### Finding the biaxial strain in the (0001) plane that gives MoSnS4 (P-6m2) the wanted density

Using PET-MAD-S 1.6+D3(BJ) in UPET, we look for the biaxial strain in the (0001) plane at which MoSnS4 (P-6m2) has a density of 4.66 g/cm³, give or take 0.01 g/cm³. The workflow supports runs at -0.75, 0, +0.75 and +1.5 % and at no other settings.

At 0 %, the first run gives 4.72 g/cm³. With the value too high at this point, the physics helps: stretching a crystal usually lowers its density. Following that, the next setting is +1.5 %, which gave 4.61 g/cm³. Drawing a straight line through the last two results puts the target at about +0.82 %. We run at +0.75 %, the closest setting available, and get 4.66 g/cm³. With that, the result is within the tolerance and the search is done.